This entry searches for the biaxial strain in its plane at which WMoSe4 (single layer) has a maximum zone-centre phonon frequency without LO shift of 325.92 cm⁻¹, within 0.60 cm⁻¹. All runs use PBE in GPAW 26.7.0. Runs are available only at -2, -1, 0, +1 and +2 %.

Starting at −1 % gives 335.74 cm⁻¹. Too high. A second run at −2 % shows which way to go. It gives 338.49 cm⁻¹. A linear estimate from the last two runs puts the target at about +2.6 %. The next run is at +2 %, the nearest setting. Result: 325.60 cm⁻¹. That is close enough to 325.92 cm⁻¹. Search done after three runs.